To find the biaxial strain in the (001) plane at which In2Au (antifluorite) has a Fermi velocity of 11.69 ×10⁵ m/s, within 0.01 ×10⁵ m/s, a series of PBEsol+D3(BJ) calculations was run in VASP. Only the settings -1, -0.5, 0, +0.5 and +1 % were available for the runs.

A first calculation at +0.5 % returns 11.54 ×10⁵ m/s. The value is below the target. Since one run alone does not indicate the direction, a second calculation follows at +1 %, yielding 11.48 ×10⁵ m/s. The last step went the wrong way, so the next run is at -0.5 %, on the other side. It gives 11.64 ×10⁵ m/s. From the last two runs, a linear estimate puts the target at about -0.97 %. The closest setting available is -1 %, and there the result is 11.69 ×10⁵ m/s. Since this falls within the tolerance, the search is finished.

The following table gathers every run from the preceding description, in chronological order.

```
strain (%)	mean Fermi velocity (×10⁵ m/s)
0.5	11.54
1	11.48
-0.5	11.64
-1	11.69
```